# Finding the share of Al replaced by Ti that gives AlN (rock salt) a target transverse speed of sound

Using PBEsol as run in VASP 6.6.1, calculations are performed for AlN (rock salt) at several values of the share of Al replaced by Ti until its transverse speed of sound lies within 0.070 km/s of 6.427 km/s. Runs can be carried out only at 0, 25, 50, 75 and 100 %, so the answer has to be found among these settings.

The first calculation, at 100 %, gives 6.090 km/s.

The search began at one of the two extreme settings, and the value obtained there was too low. This leaves only the settings on a single side as options, and 75 % was run next. It gave 6.162 km/s.

The direction of the last step was right, but its size was not sufficient. At 50 %, further along, the calculation gives 6.382 km/s.

This is within the tolerance, and the search ends here after three runs.